For GaSe (R3m), the strain along [11-20] under uniaxial stress is sought at which the band gap amounts to 2.12 eV, with a tolerance of 0.01 eV. Calculations with TASK in GPAW serve to find it. Relaxation of the crystal structures had been carried out with HSE06+D3 before the present calculations were made. The settings open to calculation are restricted to 0, +0.5, +1 and +1.5 %.

A first calculation is made at 0 %, giving 2.27 eV. The first run was made at the outermost setting available, and the value it gave lies above the target. Only settings on one side therefore remain, and the next run is made at +0.5 %, which gives 2.25 eV.

The last step went in the right direction but not far enough, so the next run is made at +1 %. It gives 2.18 eV. A straight line drawn through the last two points meets the target at about +1.43 %. The next run is carried out at the nearest available setting, +1.5 %, with the result 2.12 eV. The tolerance is thereby met, and no further runs are needed.